**Search among crystals of four elements for a given volume per atom**

I searched 11 crystals of four elements for a volume per atom of 34.412 Å³ within 0.800 Å³. The volume per atom of each candidate was computed individually with PET-MAD-S 1.6 in UPET. Below, each candidate is listed with its mean atomic mass, which is already known.

| candidate | mean atomic mass (u) |
|---|---|
| Ag2HgSnTe4 (Fmm2) | 130.68 |
| Li3AgH8N4 (I-4) | 12.05 |
| MgCd2HgSe4 (Cm) | 95.70 |
| ReWMoSe9 (P3m1) | 98.06 |
| Ti2Fe4SnC (P4/mmm) | 56.23 |
| NaLiBrCl (R3m) | 36.32 |
| CoIrSiGe (P2_1) | 87.97 |
| ZrHf2TiN4 (Pmm2) | 69.01 |
| Mg2ZnC3N6 (C2/m) | 19.51 |
| ZnAlGaO4 (R3m) | 32.30 |
| ScNbGe2O6 (Amm2) | 37.91 |

The choice was guided by earlier results for crystals of four elements, in which a higher mean atomic mass mostly came with a larger volume per atom. A first calculation for NaLiBrCl gave 21.295 Å³. To bring the value up, I chose MgCd2HgSe4, whose mean atomic mass is higher at 95.70 u. Its result was 28.395 Å³. As the result was below the target, the next candidate needed a higher mean atomic mass. Ag2HgSnTe4, with 130.68 u, gave 34.096 Å³. This crystal is the one that was sought, and the search ended after three runs.